### Finding a suitable maximum zone-centre phonon frequency without LO shift among crystals that contain palladium

Which of 9 crystals that contain palladium has a maximum zone-centre phonon frequency without LO shift of 565.62 cm⁻¹, to within 8.00 cm⁻¹? We calculate the maximum zone-centre phonon frequency without LO shift for one candidate at a time, using PBE in GPAW 26.7.0. Here is the mean nearest-neighbour distance of each candidate, as found in earlier calculations.

<table>
<tr><th>candidate</th><th>mean nearest-neighbour distance (Å)</th></tr>
<tr><td>ScTaPd2Sn2 (R3m)</td><td>2.6883</td></tr>
<tr><td>Li2GaPd (F-43m)</td><td>2.6469</td></tr>
<tr><td>LiMgCdPd (F-43m)</td><td>2.8172</td></tr>
<tr><td>ScZnAlPd (F-43m)</td><td>2.7677</td></tr>
<tr><td>PdMoSi (half-Heusler)</td><td>2.5658</td></tr>
<tr><td>YZnAlPd (F-43m)</td><td>2.8740</td></tr>
<tr><td>PdO (P4_2/mmc)</td><td>2.0602</td></tr>
<tr><td>CoPdSi (half-Heusler)</td><td>2.3874</td></tr>
<tr><td>PdIr2 (I4/mmm)</td><td>2.6870</td></tr>
</table>

Among crystals that contain palladium, a larger mean nearest-neighbour distance has mostly gone with a lower maximum zone-centre phonon frequency without LO shift in earlier results, and this helps us decide what to try next.

The search starts with LiMgCdPd, for which we obtain 338.34 cm⁻¹. That is too low, so we pick a crystal with a smaller mean nearest-neighbour distance: CoPdSi, whose mean nearest-neighbour distance is 2.3874 Å. It gives 361.47 cm⁻¹. That falls short of the target, so we choose a candidate with a smaller mean nearest-neighbour distance, namely PdO at 2.0602 Å. The calculation gives 561.10 cm⁻¹. This lies within the tolerance, so we have found our crystal after three runs.